## Target band gap for AlInP2 (P-4m2): a search over strain along [100] under uniaxial stress

The question addressed is which strain along [100] under uniaxial stress gives AlInP2 (P-4m2) a band gap of 1.45 eV to within 0.01 eV. The answer comes from a series of PBE calculations in Quantum ESPRESSO 7.5. Runs are possible only at the following settings: -3.6, -2.4, -1.2 and 0 %.

The initial run is made at 0 % and returns 1.55 eV. With the starting setting at the edge of what is available and its result above the target, the search can only proceed in one direction. It moves to -1.2 %, where the calculation returns 1.52 eV.

From the last two points, a linear estimate places the target at roughly -4.0 %. The run at -3.6 %, the closest setting on offer, returns 1.34 eV. A straight line through the last two runs reaches the target at about -2.1 %. The nearest available setting is -2.4 %, which gives 1.46 eV. The result is within the tolerance, so the workflow accepts it and stops the search.